Which of 12 point defects in crystals that contain titanium has a substitution energy of 1.43 eV, within 0.10 eV? We calculate the substitution energy with r2SCAN in VASP, one candidate at a time.

Each candidate already has a calculated distance to the site's neighbours. The values are these:

```
candidate   crystal structure                      defect  mean distance to neighbours (Å)
TiSn3Se4S4                 Cm  Br-doped, cell of 24 atoms                             2.88
Ti3Sn                P6_3/mmc  Ga-doped, cell of 24 atoms                             2.87
Ti2MoSi2               P4/mbm  Cr-doped, cell of 30 atoms                             2.51
HfTiC2                   R-3m   B-doped, cell of 28 atoms                             2.30
TiNiSi4                P4/mmm  Pt-doped, cell of 24 atoms                             2.46
TiNbC2                   R-3m   W-doped, cell of 28 atoms                             2.18
TiAl6W                   C2/m  Ga-doped, cell of 24 atoms                             2.78
TiAg                   P4/nmm  In-doped, cell of 32 atoms                             2.95
TiCr2             cubic Laves  Hf-doped, cell of 24 atoms                             2.89
HfTiB4                 P6/mmm  Nb-doped, cell of 24 atoms                             2.42
Hf2TiCN2                 P3m1   P-doped, cell of 24 atoms                             2.40
KLaTi2O6               P4/mmm  Cl-doped, cell of 40 atoms                             2.31
```

Earlier results on point defects in crystals that contain titanium guide the selection. Where the distance to the site's neighbours is larger, the substitution energy is mostly lower. The candidate Pt-doped TiNiSi4 goes first and gives −0.06 eV. The result falls short of the target. We move to a smaller distance to the site's neighbours and pick W-doped TiNbC2 (2.18 Å), which gives 2.16 eV. The linear estimate from the last two results is a distance to the site's neighbours of about 2.27 Å. The nearest remaining candidate is B-doped HfTiC2, at 2.30 Å, which gives 1.38 eV. The value falls within the tolerance, which makes this the crystal the search looks for.